### Which of the crystals that contain aluminium has the Debye temperature we need

This search covers 12 crystals that contain aluminium and looks for a Debye temperature of 926 K within 20 K, using LDA as implemented in VASP for one candidate after another.

The table below lists the mean nearest-neighbour distance of each candidate, taken from earlier calculations.

```
candidate     structure  mean nearest-neighbour distance (Å)
Al3Co        Cu3Au type                                 2.64
InAlSb2           P-4m2                                 2.70
Al3AsP2           I-4m2                                 2.38
AlAs        zinc blende                                 2.44
Sc2Al3GaN6         P3m1                                 2.08
AlN            wurtzite                                 1.88
GaAlN2             P3m1                                 1.90
AlCo3        Cu3Au type                                 2.45
MnCrAl2         Heusler                                 2.53
Al2GaSbP2          P3m1                                 2.39
YSc2AlN4           Pmmm                                 2.16
TiAlN2           P4/mmm                                 2.05
```

A useful guide for crystals that contain aluminium: in earlier results, a larger mean nearest-neighbour distance mostly came with a lower Debye temperature. We choose candidates with this in mind. For YSc2AlN4, the first candidate, the Debye temperature is 808 K. Too low. The next candidate is TiAlN2, with a smaller mean nearest-neighbour distance of 2.05 Å, and it gives 1037 K. Fitting a straight line to the last two results gives an estimated mean nearest-neighbour distance of 2.10 Å. Sc2Al3GaN6, at 2.08 Å, is the best match left. It yields 925 K. The result lies within the tolerance, so this crystal is the one we wanted.